Density of Sr2MgTeO6 (P4/mmm) as a function of pressure

We look for the pressure that gives Sr2MgTeO6 (P4/mmm) a density of 5.54 g/cm³, to within 0.01 g/cm³. Each run is a PBEsol calculation in the unnamed code. Only a limited set of settings is available. It consists of 0, 2, 4 and 6 GPa.

Run one is at 4 GPa. It yields 5.62 g/cm³. Our value is too high. Because pressure raises the density, the search moves toward 2 GPa. That run gives 5.53 g/cm³. That is close enough to 5.54 g/cm³. The search stops after two runs.